This section describes a search among 11 crystals of space group P-6m2 for a shear modulus of 86.2 GPa, with a tolerance of 6.0 GPa. Calculations are performed with PBEsol in the unnamed plane-wave code, one candidate at a time. The following table lists the formation energy of every candidate, as known from earlier calculations.

```
candidate   formation energy (eV/atom)
AgSn3                           0.0204
Zr4AlSiN2                      -1.2524
Zr3HfN4                        -1.8803
Ti4AlInC2                      -0.7634
Ta4NbC5                        -0.2472
In2Ni3Ag                       -0.0461
La2HS2F                        -2.3971
In2AgAuO4                      -1.0379
Ni2SbAs                        -0.2873
RbGe2AsBr2                     -0.6024
HfNb3N4                        -1.4358
```

For crystals of space group P-6m2, it is known from earlier results that a higher formation energy is mostly accompanied by a lower shear modulus. This trend is used to select the next candidate.

For In2AgAuO4, the first candidate, the calculated shear modulus is 32.4 GPa. A lower formation energy is sought in the next candidate because the last result lies below the target. This leads to HfNb3N4, with -1.4358 eV/atom, which gives 199.2 GPa. From the last two results, a linear estimate points to a formation energy of roughly -1.1662 eV/atom. Among those left, Zr4AlSiN2 is closest with -1.2524 eV/atom. It returns 97.5 GPa. The search was concluded without a match after three runs. Based on the results obtained and the rule used to guide the search, the sought crystal is expected to have a formation energy between -1.2524 eV/atom and -1.0379 eV/atom, but none of the untried candidates falls within this range. The closest result was obtained for Zr4AlSiN2, with 97.5 GPa.